The aim is the strain along [110] under uniaxial stress at which Li3In (Fm-3m) has an energy above the undeformed crystal of 0.8 meV/atom (tolerance 0.1 meV/atom). Runs were done with SevenNet-0 in SevenNet 0.13.0. Only -3, -1.5, +1.5 and +3 % can be run, and nothing in between.

First run, at +1.5 %: 0.1 meV/atom. That is too low, and one run does not show which direction helps, so I ran −1.5 % as well: −0.2 meV/atom. Since the last step went away from the target, a run at +3 % on the other side gives 0.8 meV/atom. That is close enough to 0.8 meV/atom to be within the tolerance, so no further runs are needed.